For K2CuAuO4 (Amm2), we look for the biaxial strain in the (001) plane at which the density equals 4.422 g/cm³ within 0.010 g/cm³. Each run uses WC in SIESTA 5.4.2. We can run the calculation only at -2, -1, 0, +1 and +2 %.

A first calculation at 0 % returns 4.481 g/cm³. The value so far is too high. Since stretching a crystal usually lowers its density, the next run moves to +2 %, which gives 4.363 g/cm³.

A straight line through the last two runs reaches the target at about +1.0 %. The nearest available setting is +1 %, and it gives 4.421 g/cm³. This meets the target 4.422 g/cm³ within the tolerance and ends the search after three runs.

For reference, the next table gathers all of these runs in the sequence in which they were performed.

```
strain (%)  density (g/cm³)
0                     4.481
2                     4.363
1                     4.421
```